Using PBEsol in the unnamed plane-wave code, we calculate the formation energy of 9 crystals of space group Cm one after the other until one of them comes within 0.05 eV/atom of -2.71 eV/atom.

From earlier calculations, the mean nearest-neighbour distance of each candidate is already known. The values are listed below.

\begin{tabular}{lr}
\hline
candidate & mean nearest-neighbour distance (Å) \\
\hline
FeCoNi4Pt3 & 2.5243 \\
Sc2In2BN5 & 1.9248 \\
YAl2InO6 & 1.9430 \\
Sn2Bi2Te5 & 3.0172 \\
GaGe2Sb3Te4Se4 & 2.6933 \\
Hf4TeSe2S5 & 2.5773 \\
AlGa2InAs4 & 2.4724 \\
Ge2Bi2Te5 & 2.8699 \\
Pb2Bi2Te5 & 3.0630 \\
\hline
\end{tabular}

Earlier results suggest a useful rule for crystals of space group Cm: those with a larger mean nearest-neighbour distance mostly have a higher formation energy. The search followed this rule. For FeCoNi4Pt3, the first candidate, the calculated formation energy is -0.11 eV/atom. Since the value is too high, the next choice is YAl2InO6, with a smaller mean nearest-neighbour distance of 1.9430 Å. Its result is -2.71 eV/atom. This crystal therefore meets the requirement, which completes the search after two runs.